This search covers 15 crystals of 5 elements. The target mean nearest-neighbour distance is 2.584 Å, with a tolerance of 0.030 Å. One candidate at a time is calculated with MACE-MPA-0, using MACE. The following table gives one known value per candidate, the mean atomic mass.

| candidate | mean atomic mass (u) |
|---|---|
| LaAlSnPbO6 (F-43m) | 58.8 |
| BaSrHfTiO6 (Pmmm) | 54.7 |
| KLaTaBiO6 (P4mm) | 66.4 |
| Li2Sc2SiGe3O12 (P1) | 27.1 |
| MgAlGa3CdO8 (R3m) | 35.8 |
| Zr2HfTiPb4O12 (Amm2) | 71.5 |
| KNaTaNbO6 (F-43m) | 43.2 |
| TiTaNbVO8 (Pmm2) | 41.7 |
| Al4Ga2SbAs4P (C222) | 58.3 |
| BaCaNbFeO6 (F-43m) | 42.2 |
| YScTa2Ga4As4 (C222) | 89.5 |
| ScAl6Ga4InN12 (P1) | 32.0 |
| KLaRuSnO6 (F-43m) | 49.4 |
| NaLiCdSiO4 (Pmm2) | 29.3 |
| Al2GaInSbAs3 (Amm2) | 73.1 |

For crystals of 5 elements, earlier results link mean atomic mass and mean nearest-neighbour distance. When the mean atomic mass is higher, the mean nearest-neighbour distance is mostly larger as well. This guides the search.

1. We start with TiTaNbVO8. The calculation gives 1.886 Å.
2. This result is too low. A crystal with a higher mean atomic mass is tried next. That is YScTa2Ga4As4, with a mean atomic mass of 89.5 u. It gives 2.690 Å.
3. The value is too high. We therefore choose a crystal with a lower mean atomic mass. That crystal is Al2GaInSbAs3, with 73.1 u. It gives 2.522 Å.

The closest result of the search was 2.522 Å, found for Al2GaInSbAs3. By the guiding rule and the values obtained, the wanted mean atomic mass lies between 73.1 u and 89.5 u. None of the untried candidates reaches that range. The search ends at this point.